**The maximum zone-centre phonon frequency without LO shift of crystals with the antifluorite structure that contain nickel and a search for a target value**

We search 8 crystals with the antifluorite structure that contain nickel for one with a maximum zone-centre phonon frequency without LO shift of 172 cm⁻¹. A deviation of up to 5 cm⁻¹ is accepted. Each candidate is calculated in turn with PET-OMat-S in UPET.

For each candidate, earlier calculations provide the volume per atom. The table collects these values.

```
candidate,volume per atom (Å³)
V2Ni,14.5
Al2Ni,15.2
Hf2Ni,19.8
Ni2Si,12.5
In2Ni,20.2
Ti2Ni,16.6
Fe2Ni,13.5
Ta2Ni,17.5
```

Within crystals with the antifluorite structure that contain nickel, crystals with a larger volume per atom mostly show a lower maximum zone-centre phonon frequency without LO shift. This comes from earlier results. It guides which candidate we try.

We start with V2Ni. The calculation gives 226 cm⁻¹. This result is too high. A crystal with a larger volume per atom is tried next. That is Ti2Ni, with a volume per atom of 16.6 Å³. It gives 242 cm⁻¹. The result for Ti2Ni moved away from the target. This goes against the rule of thumb. So the volume per atom is not all that counts. The search goes on. Since the result is too high, the next candidate has a larger volume per atom. It is Hf2Ni, whose volume per atom is 19.8 Å³. The calculation gives 175 cm⁻¹. This is within the tolerance of the target. This crystal is the one we were looking for.